Here the aim is to find, among 9 films that contain cadmium, one with a surface energy of 0.989 J/m², within 0.030 J/m². The calculations use AM05 in SIESTA 5.4.2 and cover one candidate at a time.

The following table collects known values. It lists the mean nearest-neighbour distance of each candidate, as found in earlier calculations.

```
candidate         crystal structure   film  mean nearest-neighbour distance (Å)
Zn3Cd2S5(11-20)                 R3m  5.9 Å                                 2.34
CdHgTeSe(11-20)                 R3m  4.5 Å                                 2.65
MgCd2HgSe4(010)                  Cm  8.6 Å                                 2.60
Cd2NF(11-20)                   R-3m  3.5 Å                                 2.22
HgCdTe2(11-20)                 P3m1  9.2 Å                                 2.78
Cd3TeSeS(010)                    Cm  6.5 Å                                 2.58
ZnCd2SeS2(11-20)               P3m1  8.3 Å                                 2.42
CaCdAu2(110)                Heusler  4.9 Å                                 2.88
Cd2SeS(11-20)                   R3m  6.3 Å                                 2.53
```

The choice is guided by earlier results. For films that contain cadmium, those with a larger mean nearest-neighbour distance mostly show a lower surface energy. The search begins with Cd3TeSeS(010), which gives 0.316 J/m². Since this is too low, Cd2NF(11-20) is chosen next. Its mean nearest-neighbour distance, 2.22 Å, is smaller. It gives 0.989 J/m². This crystal fits. Two runs were made in all.